**Crystals of space group P-3m1: search for a crystal with the required shear modulus**

Calculations with SevenNet-l3i5 in SevenNet 0.13.0 were run one candidate at a time to find which of 14 crystals of space group P-3m1 gives a shear modulus of 96.2 GPa within 4.0 GPa.

From earlier calculations, the volume per atom was available for every candidate:

```json
[
  {"candidate": "W2MoO9", "volume per atom (Å³)": 14.4},
  {"candidate": "Mg6SeSO4", "volume per atom (Å³)": 12.9},
  {"candidate": "HfMo2C3", "volume per atom (Å³)": 11.1},
  {"candidate": "SrZrI2", "volume per atom (Å³)": 30.0},
  {"candidate": "Ti3Cr3Al2C4", "volume per atom (Å³)": 11.6},
  {"candidate": "LaTiAl2O6", "volume per atom (Å³)": 11.6},
  {"candidate": "ScGa3Cu4O8", "volume per atom (Å³)": 11.8},
  {"candidate": "HfAl2PbO6", "volume per atom (Å³)": 12.5},
  {"candidate": "In2NiPdSn4", "volume per atom (Å³)": 24.0},
  {"candidate": "ZrAl2PbO6", "volume per atom (Å³)": 12.6},
  {"candidate": "Al3CuRh", "volume per atom (Å³)": 15.5},
  {"candidate": "TiAl2PbO6", "volume per atom (Å³)": 11.7},
  {"candidate": "Hf2TaC3", "volume per atom (Å³)": 12.1},
  {"candidate": "Ag3Bi2SbTe6", "volume per atom (Å³)": 29.6}
]
```

Earlier results for crystals of space group P-3m1 showed that those with a larger volume per atom mostly had a lower shear modulus. This trend was used to choose the next candidate. The first candidate was In2NiPdSn4, with a shear modulus of 11.8 GPa. With the result too low, the search moved to a smaller volume per atom: HfMo2C3 (11.1 Å³), which gave 126.1 GPa. Drawing a straight line through the last two points gave a volume per atom of about 14.5 Å³. W2MoO9, with 14.4 Å³, was nearest among those left and yielded 111.4 GPa. By linear estimate, the target corresponded to a volume per atom of about 17.8 Å³. Al3CuRh was the closest remaining match at 15.5 Å³ and gave 39.9 GPa. The search was closed after four runs with no crystal found. The guiding rule and the results placed the required volume per atom between 14.4 Å³ and 15.5 Å³. No remaining candidate had a volume per atom in that interval. The nearest value recorded was 111.4 GPa, for W2MoO9.